The density of AlAs (zinc blende) as a function of share of As replaced by P

The question addressed here is at which share of As replaced by P the density of AlAs (zinc blende) equals 3.40 g/cm³ to within 0.06 g/cm³. Calculations with RPBE in ABINIT are used to answer it. The available runs are restricted to the settings 0, 25, 50, 75 and 100 %.

The search starts at 25 %, where the result is 3.24 g/cm³. This is below the target, and a single run does not show in which direction to move. A second run is therefore made at 50 %. It gives 2.94 g/cm³. From the last two runs, a linear estimate puts the target at approximately 12 %. The next run is therefore at 0 %, the nearest setting available, and gives 3.52 g/cm³. No setting meets the tolerance. The target of 3.40 g/cm³ lies between the results for the neighbouring settings 0 % and 25 %, but neither is close enough. The nearer of the two is 0 %, with 3.52 g/cm³. Linear interpolation between the two results reaches the target at about 11 %.